We want a mean nearest-neighbour distance of 1.8576 Å for GaAlN2 (P3m1), within 0.0001 Å. The setting to change is the thickness of a film with (11-20) faces. All runs are SevenNet-l3i5 calculations in SevenNet 0.13.0. The available settings are 4.8, 6.3, 7.9 and 9.5 Å. Runs at any other setting are not possible.

The first run, at 4.8 Å, gives 1.8572 Å. The first run used the setting at one end of the range, and its result was too low. Only settings on one side remain. The next run uses 6.3 Å and gives 1.8575 Å. This meets the target. At 6.3 Å, the value is 1.8575 Å. The search took two runs.